Using PBEsol in VASP 6.6.1, we will search for the pressure at which the Debye temperature of PbF2 (fluorite) comes to 214.7 K, allowing a deviation of 2.0 K. In this tutorial, the only settings we can run are 5, 10, 15 and 20 GPa.

The first calculation, at 20 GPa, gives 185.2 K. With the first run at the end of the range and its value too low, the settings on one side are all that is left. The run with 15 GPa gives 201.9 K. From the last two runs, a linear estimate puts the target at roughly 11.2 GPa. We take 10 GPa, the nearest available setting, and obtain 215.3 K. That is within the tolerance of the target, so the search is finished.

To keep track of what we did, the next table gathers each run in the order it was made.

```
pressure (GPa),elastic Debye temperature (K)
20,185.2
15,201.9
10,215.3
```